At which isotropic strain does the width of the top valence band of HfO2 (fluorite) reach 1.74 eV, within 0.01 eV? We answer this with PBE calculations in the unnamed code. We can only run the calculations at -2, 0, +2.5 and +3 %.

First setting: 0 %. Result: 1.82 eV. That is too high. One run does not show which way to go, so a second run follows at +2.5 %. It gives 1.73 eV. That result is close enough to the target of 1.74 eV, and we stop after two runs.